### Adjustment of biaxial strain in the (110) plane to reach the required volume per atom of SrNbO3 (cubic perovskite)

For SrNbO3 (cubic perovskite), the biaxial strain in the (110) plane was sought at which the volume per atom equalled 13.382 Å³ to within 0.020 Å³. All runs used SevenNet-l3i5 in SevenNet. Runs were possible only at -2.25, -1.5, -0.75 and 0 %.

At 0 %, the initial run yielded 13.691 Å³. It was known that stretching a crystal usually gives it more volume. As the current value was too high, the search moved to -0.75 %, which gave 13.585 Å³.

The last two runs, joined by a straight line, indicated about -2.19 %. At -2.25 %, the closest available, the result was 13.370 Å³. This was within the tolerance, and the search ended after three runs.